Target: an elastic constant C33 of 88 GPa, within 10 GPa, among 11 crystals of space group P3m1. Candidates are calculated sequentially with PBEsol in the unnamed code. Each candidate's mean nearest-neighbour distance has already been calculated. The values are summarised in the table below.

```
candidate,mean nearest-neighbour distance (Å)
Zn2TeSe,2.4894
LiCuIBr,2.4971
Ga3SbAsP,2.4341
HfTa3Al2C2,2.3461
Hf2NbCN2,2.2215
Zn3Te2S,2.4709
Al6AsP5,2.3736
InCuAu2,2.7111
Zn2Cd2TeS3,2.4382
Zr3HfAl2C2,2.4545
Ga6AsPN4,2.0332
```

For crystals of space group P3m1, earlier calculations indicate that a lower elastic constant C33 mostly accompanies a larger mean nearest-neighbour distance. The candidates are ranked accordingly.

The calculation for Al6AsP5, the first candidate, yields an elastic constant C33 of 162 GPa. Too high. The next choice is Zn2TeSe, whose mean nearest-neighbour distance of 2.4894 Å is larger, and it yields 110 GPa. Linear estimate for the mean nearest-neighbour distance at the target: about 2.5384 Å. Nearest remaining candidate: LiCuIBr, at 2.4971 Å, giving 38 GPa. The search ends here without a match. On the basis of the results so far and the rule guiding the search, the wanted crystal should have a mean nearest-neighbour distance between 2.4894 Å and 2.4971 Å, but none of the candidates not yet calculated falls in that range. The closest result was that of Zn2TeSe, at 110 GPa.